Using rev-vdW-DF2 in Quantum ESPRESSO, I calculated the volume per atom for one candidate at a time, to find which of 11 crystals of space group Cm reaches 24.881 Å³ within 0.300 Å³.

Below is the mean atomic mass of every candidate, which did not need to be calculated:

| candidate | mean atomic mass (u) |
|---|---|
| WMoS4 | 68.0 |
| CdPbS2 | 95.9 |
| GaInSe2 | 85.6 |
| Bi2Sb2Se3S3 | 99.5 |
| Sc4Te5Se | 89.7 |
| Ge8TeSe3S4 | 67.1 |
| Al3AsSeS2 | 42.7 |
| Mg3GeO4 | 26.2 |
| Ga2In2SeS3 | 68.0 |
| Ge7SnSe8 | 78.7 |
| Ge5Sn3Se8 | 84.4 |

Among crystals of space group Cm, a higher mean atomic mass has mostly gone together with a larger volume per atom in earlier results, and this guided the search.

The search began with Ge8TeSe3S4, which gave 22.932 Å³.

This value is too low. A higher mean atomic mass was called for, so I chose Ge7SnSe8, at 78.7 u, which gave 24.062 Å³.

From a linear estimate through the last two results, a mean atomic mass of about 87.1 u would be needed. The nearest candidate left was GaInSe2, at 85.6 u, giving 25.250 Å³.

The last two results, taken on a straight line, point to a mean atomic mass of about 83.5 u. With 84.4 u, Ge5Sn3Se8 comes nearest of the remaining candidates, and its result was 24.981 Å³.

That result identifies the crystal I was looking for, and no further candidates were examined.